# How the share of Bi replaced by As changes the lattice parameter c of AlGaBi2 (P-4m2)

Our task concerns AlGaBi2 (P-4m2). We look for the share of Bi replaced by As at which its lattice parameter c is 5.87 Å, within 0.03 Å. The calculations use PBEsol and run in SIESTA. Only the following settings can be chosen for a run: 0, 25, 50, 75 and 100 %.

The first run is at 0 %. It gives 6.38 Å. The first run sat at one end of the range of settings, and its result came out too high. That leaves settings on one side only. The next run, at 50 %, gives 5.99 Å. The last two runs define a straight line. That line hits the target near 65 %. We run at 75 %, the nearest setting, and obtain 5.85 Å. That is what we wanted. The target of 5.87 Å is reached within the tolerance, and the search ends after three runs.